The in-plane stress of Zn2Co3O8 (P6_3mc) is to be brought to -3.61 GPa, within 0.40 GPa, by adjusting the biaxial strain in the (0001) plane. Each setting is calculated with r2SCAN using VASP. Calculations are available only at the following settings: -1, -0.5, +0.5 and +1 %.

The search begins at +0.5 %, which gives 1.80 GPa. The next run uses -0.5 % and gives -1.84 GPa. This choice follows from the value so far being too high, since more stretching needs more tensile stress. A linear estimate based on the last two runs gives about -0.99 %. Taking the nearest available setting, -1 %, the result is -3.72 GPa. This is within the tolerance, and the search ends after three runs.